# Finding the pressure that gives Al3Pt2 (P-3m1) the wanted mean nearest-neighbour distance

Problem: at which pressure does the mean nearest-neighbour distance of Al3Pt2 (P-3m1) reach 2.543 Å, to within 0.005 Å? We answer this with MEAM calculations in LAMMPS. Keep in mind that calculations are available only at 0, 5, 10 and 20 GPa, so the answer has to be one of these settings.

At 0 GPa, the first calculation yields 2.582 Å. So far the result is too high. Recall that pressure usually brings the atoms closer together. Following that, we try 5 GPa next and obtain 2.553 Å. We moved in the right direction but fell short, so the next run is at 10 GPa, further on. It gives 2.528 Å. We have run out of settings. The results for 5 GPa and 10 GPa, two neighbours in the list, bracket the target of 2.543 Å, but each misses it by more than the tolerance allows. The nearer one is 5 GPa with 2.553 Å. Linear interpolation between the two suggests a value of about 7.0 GPa would hit the target.